Calculations with SCAN in VASP 6.6.1 are used to identify which of 16 crystals of two elements has a mean nearest-neighbour distance of 3.47 Å, to within 0.06 Å. They are done one candidate at a time. Each candidate's mean atomic mass is available beforehand and is shown in the table.

```
candidate   structure  mean atomic mass (u)
ZnO         rock salt                  40.7
SrCd        CsCl type                 100.0
WMo              Ama2                 139.9
NiPt           P4/mmm                 126.9
TiN          P6_3/mmc                  30.9
SiC         rock salt                  20.0
NiS         NiAs type                  45.4
InPt3      Cu3Au type                 175.0
BP           wurtzite                  20.9
Co3Rh           P-6m2                  69.9
CuPd        CsCl type                  85.0
TlPb             R-3m                 205.8
CrO          P4_2/mmc                  34.0
TaW2           I4/mmm                 182.9
NdS         rock salt                  88.2
Cs3K            Fm-3m                 109.5
```

In earlier results for crystals of two elements, the mean atomic mass and the mean nearest-neighbour distance mostly rise together: a higher mean atomic mass goes with a larger mean nearest-neighbour distance. This is used to select the next candidate.

For WMo, taken first, the result is 2.58 Å. The value is below the target, which points to a higher mean atomic mass. Accordingly, TlPb (mean atomic mass 205.8 u) is calculated and gives 3.48 Å. The result falls within the tolerance, and the search among the crystals stops here after two runs.